**Among crystals that contain carbon, a crystal with the wanted elastic constant C33**

This search covers 13 crystals that contain carbon and looks for an elastic constant C33 of 194.1 GPa within 10.0 GPa, using PET-OMat-S as implemented in UPET 0.3.1 for one candidate after another. Before starting, it helps to have the formation energy of each candidate at hand. These values come from earlier calculations:

| candidate | structure | formation energy (eV/atom) |
|---|---|---|
| Cs4AgRhC4 | P-3m1 | 0.191 |
| Cr4AlSnC2 | P-6m2 | -0.064 |
| Y2MgC2 | P-6m2 | 0.162 |
| NbSi5C6 | P3m1 | -0.110 |
| HfSi3Ge2C2 | P3m1 | 0.156 |
| HfTaAl3C4 | P-6m2 | -0.426 |
| Ti3TaC2 | P6_3/mmc | -0.600 |
| Ge5Sn2C | R3m | 0.306 |
| TiNb5CN5 | P4mm | -1.012 |
| Ti2TaCrC2 | P6_3/mmc | -0.477 |
| HfSi5C6 | P3m1 | -0.146 |
| TiWSiC | R3m | -0.357 |
| Ti2RuC2N | P-3m1 | -0.641 |

Among crystals that contain carbon, a higher formation energy mostly goes with a lower elastic constant C33, according to earlier results. This tells us where to look first.

1. We begin with HfTaAl3C4 and obtain 328.8 GPa.
2. The result is above the target. We move to a higher formation energy and pick Cr4AlSnC2 (-0.064 eV/atom), which gives 253.8 GPa.
3. A straight line through the last two results puts the target at a formation energy of about 0.224 eV/atom. Of the candidates left, Cs4AgRhC4 comes nearest (0.191 eV/atom), and it gives 181.1 GPa.
4. Fitting a straight line to the last two results gives an estimated formation energy of 0.145 eV/atom. HfSi3Ge2C2, at 0.156 eV/atom, is the best match left. It yields 197.2 GPa.

That is close enough to 194.1 GPa, and this crystal is the one we were after.